Which strain along [110] under uniaxial stress gives Si (I4_1/amd) the maximum zone-centre phonon frequency without LO shift we want?

At which strain along [110] under uniaxial stress does the maximum zone-centre phonon frequency without LO shift of Si (I4_1/amd) reach 311.5 cm⁻¹, within 1.0 cm⁻¹? We answer this with PBEsol calculations in VASP. The available runs cover 0, +1.5, +3 and +4.5 %, and no other settings.

The calculation at 0 % comes out at 341.7 cm⁻¹. With +3 %, the next run gives 320.9 cm⁻¹. This is the only direction left, because the first run used the last setting at one end of the range and its value was too high. A linear estimate based on the last two runs points to about +4.4 %. We take the nearest available setting, +4.5 %, which gives 311.9 cm⁻¹. The result is within the tolerance, and the search is finished after three runs.